Tuning the lattice parameter a of Ni3PdSi3Ge (Pm) by changing the pressure

Using PBE in VASP 6.6.1, we will search for the pressure at which the lattice parameter a of Ni3PdSi3Ge (Pm) comes to 5.3381 Å, allowing a deviation of 0.0070 Å. In this tutorial, the only settings we can run are 0, 4, 8, 12 and 16 GPa.

At 0 GPa, the first run comes out at 5.3663 Å. So far the value is too high. Since pressure usually shortens the lattice parameters, the next setting should lie on the side this points to, so we try 8 GPa. It gives 5.3057 Å.

A straight line through the last two runs reaches the target at about 3.7 GPa. The nearest available setting is 4 GPa, which gives 5.3351 Å. Here the result matches the target of 5.3381 Å within the tolerance, and the search ends.

All of the runs discussed so far are collected in the following table, from first to last.

```
pressure (GPa),a (Å)
0,5.3663
8,5.3057
4,5.3351
```